Which of the 11 crystals that contain lanthanum reaches a formation energy of −0.4919 eV/atom, within 0.0200 eV/atom? To answer this, LAK calculations in VASP 6.6.1 are run for one candidate at a time. Each candidate's volume per atom, known from earlier calculations, appears in the following table.

| candidate | volume per atom (Å³) |
|---|---|
| Ba2LaTaO6 (P4/mmm) | 17.134 |
| LaYAl2O6 (R32) | 10.754 |
| La2MgSiO6 (R-3) | 11.276 |
| La2ZnSiO6 (R-3) | 11.588 |
| LaNbO4 (P-4m2) | 13.173 |
| LaAlO3 (Imma) | 11.123 |
| Ca2LaSiP (P4mm) | 33.494 |
| LaTaO4 (P-4m2) | 12.951 |
| LaMnO3 (cubic perovskite) | 12.242 |
| LaYAl2O6 (P4/mmm) | 10.622 |
| La2ScAlO6 (R-3) | 12.391 |

For crystals that contain lanthanum, earlier results point to a link: a larger volume per atom usually comes with a higher formation energy. The search uses this as a guide.

First in line is LaYAl2O6 (P4/mmm), whose formation energy is −3.6041 eV/atom.

The value lies below the target, so the search turns to a larger volume per atom and takes Ca2LaSiP, at 33.494 Å³. This gives −0.4885 eV/atom.

Its value matches the target of −0.4919 eV/atom within the tolerance, so the search ends here.